## Tuning the volume per atom of TaNbC2 (P-6m2) through the pressure

The question addressed by these PBE calculations in GPAW 26.7.0 is at which pressure the volume per atom of TaNbC2 (P-6m2) equals 12.9 Å³, within a tolerance of 0.1 Å³. Only the settings 0, 5, 10 and 20 GPa were available for the runs.

A first calculation at 0 GPa returns 13.2 Å³. At this point the result is too high. It is known that pressure lowers the volume per atom. This points the search toward 10 GPa, where the value is 12.7 Å³. A straight line through the last two runs reaches the target at about 6.0 GPa. The nearest available setting is 5 GPa, which gives 12.9 Å³. Since this falls within the tolerance, the search is finished.

The table below lists all runs described above, in the order in which they were made.

```
pressure (GPa),volume per atom (Å³)
0,13.2
10,12.7
5,12.9
```